# Finding the share of Si replaced by Ge that gives SiSnC2 (R3m) a desired density

Calculations with PET-OMAD-S in UPET 0.3.1 are used to determine the share of Si replaced by Ge at which SiSnC2 (R3m) reaches a density of 6.45 g/cm³, allowing a deviation of 0.05 g/cm³. Calculations are available only at 0, 33.3, 66.7 and 100 %, so the answer can be given only in terms of these settings.

The first run, at 33.3 %, gives 5.78 g/cm³. This is too low, and a single run does not show in which direction the setting should move, so a second run is made at 66.7 %, giving 6.11 g/cm³. The change went the right way without going far enough, so a run further along, at 100 %, follows. It gives 6.42 g/cm³. This lies within the tolerance of the target, and the search therefore ends here.

All of the calculations mentioned in this section are gathered in the following table, which preserves the order in which they were made.

| share replaced (%) | density (g/cm³) |
|---|---|
| 33.3 | 5.78 |
| 66.7 | 6.11 |
| 100 | 6.42 |